**Finding the pressure that gives CaMn2Sb2 (P-3m1) a chosen maximum atomic spin moment**

The aim here is to find the pressure at which CaMn2Sb2 (P-3m1) has a maximum atomic spin moment of 4.21 μB, within 0.01 μB. The maximum atomic spin moment was calculated with HSEsol in the unnamed code. The geometries entering these calculations come from a prior relaxation with PBE. Only the settings 0, 2, 4 and 6 GPa are accessible in these calculations.

A first run at 0 GPa gives 4.31 μB. Because the first run was made at an extreme setting and its value came out too high, the search can move in one direction only. With 2 GPa, the result is 4.26 μB. A straight line through the last two runs reaches the target at about 4.0 GPa. The nearest available setting is 4 GPa, which gives 4.21 μB. The result falls within the tolerance, which completes the search after three runs.